The aim is to find the pressure at which HfSnO4 (P-4m2) has a mean nearest-neighbour distance of 2.026 Å, to within 0.001 Å. Calculations were performed with PBEsol using ABINIT. The search is restricted to the computed settings, namely 0, 5, 10, 15 and 20 GPa.

The first run, at 0 GPa, gives 2.036 Å. As pressure usually brings the atoms closer together, and the value obtained so far was too high, the search continued with 10 GPa. The result was 2.024 Å. The target lies between the results at 0 GPa and 10 GPa, so the next run is made at 5 GPa, between them. It gives 2.030 Å. No setting meets the tolerance. The target of 2.026 Å lies between the results for the neighbouring settings 5 GPa and 10 GPa, but neither is close enough. The closer of the two is 10 GPa, with 2.024 Å. A straight line between the two results reaches the target at about 8.3 GPa.